# Target estimated Vickers hardness: a search through crystals of space group P3m1

This search covers 13 crystals of space group P3m1. It looks for an estimated Vickers hardness of 23 GPa, within 1 GPa. Each run is a PET-OMat-S calculation in UPET for a single candidate. The bulk modulus of each candidate is known from earlier calculations. The values are listed below.

| candidate | bulk modulus (GPa) |
|---|---|
| InAlSb2 | 42 |
| Al2SbAs | 57 |
| Al3P2N | 95 |
| In3P2N | 69 |
| Al2BAs2P | 84 |
| AlInSbAs | 49 |
| GaAlAs2 | 63 |
| Si4SnC5 | 178 |
| GaBN2 | 228 |
| AlIn5Sb3As3 | 42 |
| Al4In2AsP5 | 71 |
| In2BSb2As | 48 |
| Ga3P2N | 87 |

Guide for the search: earlier results for crystals of space group P3m1. In these, the estimated Vickers hardness is mostly higher where the bulk modulus is higher.

First, Al2BAs2P is tried. Its estimated Vickers hardness is 8 GPa. The value lies below the target. So the next candidate should have a higher bulk modulus. Si4SnC5 is chosen, at 178 GPa. Its result is 23 GPa. The tolerance is met. This crystal is the result of the search.